# Matching a wanted electronic permittivity among crystals of space group Cmm2

We have 11 crystals of space group Cmm2 and want one with an electronic permittivity of 6.3, give or take 0.1. Each candidate gets its own PBEsol calculation in VASP. The following table collects the band gap of each candidate, as known from earlier calculations.

| candidate | band gap (eV) |
|---|---|
| Mg3CdSe2S2 | 2.1 |
| Mg3HgSe2S2 | 1.5 |
| HfSiSn2O8 | 2.0 |
| Hf2SiGeO8 | 2.7 |
| TiSiSn2O8 | 1.9 |
| Zn3PbSe2S2 | 0.7 |
| Si2GeSnO8 | 2.4 |
| Nb2MoO8 | 1.3 |
| Zr2GeSnO8 | 2.5 |
| Hf2TiSiO8 | 2.1 |
| Zr2TiSiO8 | 2.2 |

Earlier results for crystals of space group Cmm2 show that those with a larger band gap mostly have a lower electronic permittivity. This trend guides the choice of candidates. The first candidate is TiSiSn2O8, and its electronic permittivity comes out at 5.0. To raise the value, we try Mg3HgSe2S2, with a band gap of 1.5 eV, which is smaller. It returns 5.6. Too low. We turn to Nb2MoO8, whose band gap is smaller at 1.3 eV, and obtain 6.2. With that, the search finds its crystal and ends.